Target minimum direct gap of SiC (zinc blende): scan over thickness of a hydrogen-capped film with (110) faces

This search looked for the thickness of a hydrogen-capped film with (110) faces at which SiC (zinc blende) had a minimum direct gap of 2.475 eV, within 0.030 eV. All runs used PBE in Quantum ESPRESSO 7.5. Calculations were possible only at 6.2, 7.7, 9.3 and 10.8 Å, so the search was restricted to these settings.

A first run was made at 7.7 Å. It gave 2.201 eV. The value was below the target. Since a single run gave no direction, we tried 9.3 Å next, which gave 2.037 eV.

Because the last step went the wrong way, we ran the calculation at 6.2 Å on the other side and obtained 2.468 eV. This met the requirement, and no further runs were made.

The table below lists all runs described above, in the order in which they were made.

| thickness (Å) | minimum direct gap (eV) |
|---|---|
| 7.7 | 2.201 |
| 9.3 | 2.037 |
| 6.2 | 2.468 |